**Searching crystals of space group Cm for a target effective hole mass**

We calculate the effective hole mass of 9 crystals of space group Cm one by one with SCAN in VASP until one reaches 2.2 mₑ within 0.1 mₑ. For each candidate, the band gap is already known from earlier calculations:

```
candidate,band gap (eV)
ScAlIn2O6,2.835
AlInSe3,1.065
GaAl3N4,4.095
Sc3Al2GaN6,2.691
Al6Sb3As2P,0.800
Al3BN4,4.529
AlInS3,1.950
Ge3SnTe4,0.367
ScAl3O6,4.886
```

Earlier results establish a rule that holds for crystals of space group Cm: the band gap and the effective hole mass mostly rise together. This rule steers the search.

We begin with Ge3SnTe4, which gives 0.1 mₑ. The result is too low. A larger band gap points to GaAl3N4, with 4.095 eV, and the calculation gives 0.7 mₑ. The value falls short of the target, so we move to ScAl3O6, whose band gap of 4.886 eV is larger. It gives 2.2 mₑ. The result matches the target within the tolerance, which identifies this crystal as the one sought.